Calculations with AM05 in ABINIT, done for one candidate at a time, are used to find which of 10 crystals of four elements has a band gap of 0.8 eV, within 0.1 eV. All calculations use structures relaxed beforehand with PBEsol.

Below, each candidate appears with its known mean atomic mass.

| candidate | mean atomic mass (u) |
|---|---|
| ZrHf2TiO8 (Pm) | 52.0 |
| AlGa2In3P6 (P3m1) | 58.1 |
| SrTi2SnO6 (P4/mmm) | 39.8 |
| AlGaInAs3 (P3m1) | 72.7 |
| AlGaInSb3 (P3m1) | 96.1 |
| Mg2ZrTiO6 (Fm-3m) | 28.4 |
| BaSrTi2O6 (P4/mmm) | 41.7 |
| Ba2ZrTiO6 (P4/mmm) | 51.0 |
| AlGaInP3 (P3m1) | 50.7 |
| HgPbSeS (P3m1) | 129.7 |

In earlier results for crystals of four elements, those with a higher mean atomic mass were mostly the ones with a smaller band gap. This is used to pick the next candidate.

For AlGaInSb3, the first candidate, the result is 0.0 eV. With the value below the target, AlGa2In3P6 is tried next for its lower mean atomic mass of 58.1 u. The result is 0.8 eV. That is close enough to 0.8 eV, so the search stops after two runs.